Here the search runs over 11 films with (010) faces that contain oxygen: the aim is an electron affinity of 3.6 eV, within 0.1 eV, and each candidate is calculated on its own with LDA in GPAW. The structures used here come from an earlier relaxation with r2SCAN, a different method from the one used for the values. The band gap of every candidate is known from earlier calculations and is listed here.

| candidate | crystal structure | film | band gap (eV) |
|---|---|---|---|
| MgHf2O5(010) | Cmcm | 10.3 Å | 3.4 |
| SiGeO4(010) | Cmmm | 9.2 Å | 2.0 |
| TiSiO4(010) | Pmc2_1 | 15.3 Å | 2.9 |
| SnSiO4(010) | Cmmm | 12.9 Å | 1.5 |
| PbO2(010) | Pbcn | 5.9 Å | 0.4 |
| ZrGeO4(010) | P2_1/c | 9.3 Å | 2.7 |
| LiGaO2(010) | Pna2_1 | 9.6 Å | 2.8 |
| TiO2(010) | Pbca | 13.8 Å | 2.2 |
| Bi2O3(010) | P2_1/c | 8.1 Å | 2.4 |
| Mg5ZnO6(010) | Cmmm | 12.7 Å | 2.4 |
| SrSO3(010) | P2_1/m | 7.9 Å | 3.8 |

Previous results for films with (010) faces that contain oxygen suggest a useful rule: where the band gap is larger, the electron affinity is mostly smaller. The search makes use of this.

First up is SrSO3(010): its electron affinity comes out at 2.1 eV. Too low, so we turn to a smaller band gap, choosing LiGaO2(010) (2.8 eV), which gives 4.0 eV. A straight line through the last two results puts the target at a band gap of about 3.0 eV. The nearest of the remaining candidates is TiSiO4(010), at 2.9 eV, and it gives 3.6 eV. This is the crystal being sought, so the search ends here.